**Determination of the biaxial strain in the (0001) plane giving a set volume per atom for AlInO3 (R3c)**

The biaxial strain in the (0001) plane is sought at which the volume per atom of AlInO3 (R3c) comes to 10.71 Å³, within 0.02 Å³. The volume per atom is calculated with SevenNet-0 in SevenNet. Given: calculations can be carried out at 0, +0.75, +1.5 and +2.25 % and at no intermediate or further setting.

Run 1 (0 %): 10.56 Å³. It is known that stretching a crystal usually gives it more volume. With the value too low, the search moves to +1.5 %, which gives 10.75 Å³. Between 0 % and +1.5 % the result crosses the target. Run at +0.75 %: 10.66 Å³. Between +0.75 % and +1.5 % there is no further setting, and the target of 10.71 Å³ lies between their results. Neither result is within the tolerance. The best available is +1.5 %, which gives 10.75 Å³. Interpolating linearly gives an estimate of about +1.17 % for the target.